**A target elastic constant C44 sought within crystals that contain nitrogen**

Which of 9 crystals that contain nitrogen has an elastic constant C44 of 58.1 GPa, to within 5.0 GPa? Candidates are calculated one after another with MACE-MPA-0 in MACE.

Previous calculations give the following values of the formation energy for the candidates.

| candidate | structure | formation energy (eV/atom) |
|---|---|---|
| Zr2Ta3C2N3 | I4mm | −1.0731 |
| AlGa2AsN2 | P3m1 | −0.4855 |
| Zr2HfN3 | I4/mmm | −1.7702 |
| Ga2CuSiN4 | P-6m2 | −0.2208 |
| TiN | rock salt | −1.7785 |
| Ti5C2N3 | I4/mmm | −1.4373 |
| LuTaN2 | P6_3/mmc | −1.6411 |
| Ti3AlN4 | R-3m | −1.5955 |
| DyYN2 | P4/mmm | −1.7561 |

Earlier results for crystals that contain nitrogen show that those with a higher formation energy mostly have a lower elastic constant C44. This trend guides the choice of the next candidate. The first candidate is Ga2CuSiN4, whose elastic constant C44 comes out as 46.6 GPa. This lies below the target. With its lower formation energy of −0.4855 eV/atom, AlGa2AsN2 is calculated next and gives 40.0 GPa. The calculation for AlGa2AsN2 does not follow the rule of thumb, as the result moves away from the target. Other factors besides the formation energy therefore play a part, and further candidates are examined. With the value too low, Zr2Ta3C2N3 is chosen next for its lower formation energy of −1.0731 eV/atom. The calculation returns 59.5 GPa. This lies within the tolerance around the target of 58.1 GPa, so this crystal is the one sought. The search required three runs.